## Static permittivity of SrF2 (fluorite) and the pressure required for a given value

The static permittivity of SrF2 (fluorite) is to be brought to 6.43, within 0.08, by adjusting the pressure. Each run is a PBE calculation in Quantum ESPRESSO 7.5. The available runs are limited to the settings 0, 2, 4, 6 and 8 GPa.

The search begins at 0 GPa, which gives 7.81. At the extreme setting used first, the value was too high. This leaves only the settings on one side to be tried. The run at 2 GPa gives 7.21. A linear estimate from the last two results places the target near 4.6 GPa. The closest setting that can be used is 4 GPa, which yields 6.78. From the last two runs, a linear estimate puts the target at about 5.6 GPa. At 6 GPa, the nearest setting to this, the result is 6.45. The result meets the target within the tolerance, and the search stops here, after four runs.

All runs are summarised in the table below, in chronological order.

```
pressure (GPa)  static relative permittivity
0                                       7.81
2                                       7.21
4                                       6.78
6                                       6.45
```